We want to find the biaxial strain in the (001) plane at which InAgW2O8 (P2/c) has a band gap of 1.915 eV, give or take 0.010 eV. To get there, we run WC in GPAW 26.7.0. Before any of this, the crystal structures were relaxed using r2SCAN. We can only run it at -2.4, -1.6, -0.8 and 0 %, so those are the settings to pick from.

The first run, at −0.8 %, gives 1.895 eV.

The value is below the target, but one run doesn't tell us which way to move. At −1.6 % we get 1.838 eV.

The last change went the wrong way. On the other side, at 0 %, we get 1.949 eV.

At this point there's nothing left to try: −0.8 % and 0 % are neighbours, 1.915 eV lies between their results, and both are outside the tolerance. The nearer one is −0.8 %, giving 1.895 eV. A linear estimate places the target at about −0.50 %.